### Which biaxial strain in the (100) plane brings the mean nearest-neighbour distance of MgZn3O4 (Cm) to a set value?

Which biaxial strain in the (100) plane gives MgZn3O4 (Cm) a mean nearest-neighbour distance of 1.983 Å, to within 0.002 Å? Runs with PBEsol in the unnamed code settle the question. Only the settings -2.4, -1.2, 0, +1.2 and +2.4 % are available for runs.

At 0 %, the first calculation yields 1.967 Å.

So far the result is too low. We know that stretching a crystal usually moves its atoms apart. This tells us which side to search, and the next run uses +1.2 %, which gives 1.975 Å.

Drawing a straight line through the last two results puts the target near +2.4 %. The run at +2.4 %, the nearest setting, gives 1.983 Å.

That meets the target within the tolerance. The search ends here, after three runs.

All runs from the steps above appear in the next table, in the order in which they were made.

```
strain (%)  mean nearest-neighbour distance (Å)
0                                         1.967
1.2                                       1.975
2.4                                       1.983
```